Task: find which of 11 crystals of four elements has a volume per atom of 10.13 Å³, within 0.90 Å³. Volume per atom is calculated one candidate at a time with PBEsol in VASP 6.6.1. Mean atomic mass is already known for each candidate:

| candidate | structure | mean atomic mass (u) |
|---|---|---|
| Mg2In2HgPb | Pm | 114.3 |
| Al2CuAuS4 | I-4 | 55.3 |
| HfTa2Nb2N5 | I4/mmm | 79.6 |
| HfBeAg2S4 | I-42m | 66.4 |
| AlCd2AgTe4 | I-42m | 108.8 |
| TiNbCN | I-4m2 | 41.7 |
| Ga5In2Sb5P2 | Cm | 89.2 |
| LiTlIBr | R3m | 104.5 |
| AlTlHgTe4 | I-4 | 134.6 |
| Ga2SbAsN2 | P3m1 | 60.7 |
| AlGaInP3 | Imm2 | 50.7 |

The choice is guided by earlier results for crystals of four elements: where the mean atomic mass is higher, the volume per atom is mostly larger as well.

The search starts with LiTlIBr: volume per atom is 29.66 Å³. TiNbCN follows, chosen for its lower mean atomic mass of 41.7 u. Result: 10.24 Å³. The result lies within the tolerance, so the search stops at this crystal.